# Determination of the strain along [001] under uniaxial stress at which LaYAl2O6 (I-42m) attains a given minimum direct gap

At what strain along [001] under uniaxial stress does the minimum direct gap of LaYAl2O6 (I-42m) come to 3.98 eV? A result within 0.02 eV is accepted, and each run is made with PBE in CP2K. The calculations were performed on structures previously relaxed with PBEsol. The settings at which a calculation may be performed are restricted to -4.5, -3, -1.5 and 0 %.

The first run, at 0 %, gives 3.62 eV. The first run is made at an extreme setting and yields a value that is too low. The remaining settings all lie on one side of it, so −3 % is chosen next. The result is 3.86 eV.

If the last two points are joined by a straight line, the target is met at roughly −4.5 %. At −4.5 %, the nearest setting that can be used, the result is 3.97 eV. The result agrees with the target within the tolerance, so the search is stopped after three runs.